# Tuning the volume per atom of KCl (rock salt) through the share of Cl replaced by I

For KCl (rock salt), the goal is a volume per atom of 40.502 Å³ within 0.600 Å³, and PBEsol calculations in VASP are used to find the share of Cl replaced by I that achieves it. Because the runs could be performed only at 0, 25, 50, 75 and 100 %, the search for the wanted value is restricted to these settings.

A first calculation at 100 % gives 43.137 Å³. With the first run at a limit of the range and its value too high, the search could move in one direction only. It turned next to 50 %, and the result was 37.672 Å³. From the last two runs, a linear estimate puts the target at roughly 76 %. At 75 %, the closest setting available, the result is 40.583 Å³. This meets the target of 40.502 Å³ within the tolerance, and the search stops.